Selecting among films that contain selenium by minimum direct gap

We search 12 films that contain selenium for a minimum direct gap of 2.58 eV, allowing 0.10 eV. One candidate at a time is calculated with PBEsol in VASP 6.6.1. The mean nearest-neighbour distance of every candidate is already known from earlier calculations. The table lists these values.

```
candidate,crystal structure,film,mean nearest-neighbour distance (Å)
Te3Se2O10(001),–,"9 Å, Se at the surface",1.8012
Mg4TeSe3(010),Cm,4.3 Å,2.5345
PbSe(001),rock salt,18.3 Å,2.9128
Zn3Cd2Se2S3(11-20),R3m,6.0 Å,2.3389
Mg4TeSeS2(11-20),P3m1,10.5 Å,2.4646
BiSbSe3(100),Pnma,17.4 Å,2.7171
Cd4TeSe3(10-10),–,"15 Å, Te at the surface",2.6379
PdPtSe4(001),P2_1/c,11.8 Å,2.3861
MgHgTeSe(11-20),P3m1,6.7 Å,2.6102
Cd2SeS(11-20),R3m,6.3 Å,2.5072
CdSe(10-10),wurtzite,3.7 Å,2.5683
MgZn3SeS3(010),Cm,3.9 Å,2.2767
```

Earlier results hold a useful trend for films that contain selenium. Their minimum direct gaps mostly fall as their mean nearest-neighbour distances rise, so a larger mean nearest-neighbour distance points to a smaller minimum direct gap, and this guides the choice.

The first candidate is Cd4TeSe3(10-10), with a minimum direct gap of 0.58 eV. The value falls short of the target. A crystal with a smaller mean nearest-neighbour distance is next, Te3Se2O10(001) with 1.8012 Å, and it gives 2.53 eV. That meets the tolerance. The search ends here after two runs.